For GaInAsP (R3m), which biaxial strain in the (0001) plane gives an in-plane stress of −3.685 GPa within 0.300 GPa? Calculations with LDA in VASP 6.6.1 decide. The admissible settings are -2.4, -1.2, +1.2 and +2.4 %, and no others.

First result, at −1.2 %, is −1.830 GPa.

The value so far is too high. Since more stretching needs more tensile stress, the next setting is −2.4 %, on the side this indicates. It gives −3.777 GPa.

The result lies within the tolerance around the target −3.685 GPa. The search stops after two runs.